Sought: a crystal among 10 crystals of space group P3m1 with a minimum direct gap of 1.9 eV, to within 0.1 eV. Calculations use PBEsol in Quantum ESPRESSO 7.5, one candidate after another.

The table lists the volume per atom for each candidate, taken from earlier calculations.

| candidate | volume per atom (Å³) |
|---|---|
| YAl2N3 | 12.75 |
| AlAgS2 | 17.88 |
| Al2Ga3InAs6 | 23.65 |
| MgCd7Se8 | 28.00 |
| ScAl3Ga2N6 | 11.37 |
| BaGaSnH | 23.25 |
| ZnBeTeSe | 22.14 |
| CaZn2Cd3S6 | 23.61 |
| ScBN2 | 9.96 |
| Zn3BeTe4 | 26.48 |

The choice rests on earlier results for crystals of space group P3m1, in which a larger volume per atom mostly comes with a smaller minimum direct gap.

Calculated first, BaGaSnH gives a minimum direct gap of 0.3 eV.

Too low, so the search moves to a smaller volume per atom. ScAl3Ga2N6, at 11.37 Å³, gives 2.9 eV.

A linear estimate puts the target near a volume per atom of 15.94 Å³, so AlAgS2, the nearest remaining at 17.88 Å³, comes next. The result is 1.9 eV.

It is therefore the crystal that was sought, and no further candidates need checking.